**Finding the biaxial strain in the (100) plane that gives SiGe (Imm2) a chosen band gap**

We searched for the biaxial strain in the (100) plane that gave SiGe (Imm2) a band gap of 0.32 eV, within 0.02 eV. The calculations used PBE in VASP 6.6.1. We did not relax the structures here. That had been done earlier with PBEsol. We could run the calculations at -2.25, -1.5, -0.75 and 0 % and at no other settings.

The search began at 0 %, which gave 0.54 eV. The first run had used the setting at one end of the range. Its result was too high. Only settings on one side were left. The next was -1.5 %. It gave 0.33 eV. The target of 0.32 eV was met at -1.5 %, with 0.33 eV. That took two runs.